Crystals of four elements: selection by Fermi velocity

This entry seeks a crystal with a Fermi velocity of 4.780 ×10⁵ m/s, within 0.090 ×10⁵ m/s, among 11 crystals of four elements. Each candidate is calculated in turn with optB88-vdW, using SIESTA. All structures used here had first been relaxed with PBE. Each candidate's mean atomic mass, known beforehand, is given in the table below.

```
candidate        mean atomic mass (u)
AlCoRuSn (P4mm)                  76.4
NbMoCN (R3m)                     53.7
TiMoCN (R3m)                     42.5
AlInCoRu (P4mm)                  75.5
AlCoRuGe (P4mm)                  64.9
ZnCoPdPt (Pmm2)                 106.5
ZrMoCN (R3m)                     53.3
HfMoCN (R3m)                     75.1
AlGaCoRu (P4mm)                  64.2
AlCdCoRu (P4mm)                  74.8
LuAuPF (R3m)                    105.5
```

Earlier results for crystals of four elements show that those with a higher mean atomic mass mostly have a lower Fermi velocity. This guides the choice of candidate. The first calculation, for LuAuPF, yields 3.308 ×10⁵ m/s. The result falls short of the target. The next candidate is therefore AlCdCoRu, whose mean atomic mass is lower at 74.8 u, and it yields 2.764 ×10⁵ m/s. Contrary to the rule of thumb, AlCdCoRu lies further from the target, which shows that the mean atomic mass is not all that counts. With the result below the target, TiMoCN follows, having a mean atomic mass of 42.5 u, which is lower. Its result is 5.092 ×10⁵ m/s. The straight line through the two most recent results meets the target at a mean atomic mass of about 46.8 u. Nearest of the rest is ZrMoCN, at 53.3 u, with a result of 4.766 ×10⁵ m/s. With the target of 4.780 ×10⁵ m/s met within the tolerance, the search ends here, after four runs, with this crystal.